At what strain along [11-20] under uniaxial stress does the uniaxial stress of CdPbTeSe (R3m) come to -1.68 GPa, within 0.20 GPa? This is answered by calculations with PBEsol, carried out in VASP. Calculations exist at -3, -1.5, +1.5 and +3 %. Settings in between were not run.

A first run is made at +1.5 %. It gives 0.77 GPa.

So far the value is too high. It is known that more stretching needs more tensile stress. This points to -1.5 % as the next setting, and the run there gives -0.79 GPa.

From a straight line through the last two points, the target lies at about -3.2 %. The run at -3 %, which is closest to that, gives -1.63 GPa.

This meets the target of -1.68 GPa within the tolerance. The search took three runs in total.

For reference, every run mentioned so far is collected in the following table in the order it was carried out.

| strain (%) | uniaxial stress (GPa) |
|---|---|
| 1.5 | 0.77 |
| -1.5 | -0.79 |
| -3 | -1.63 |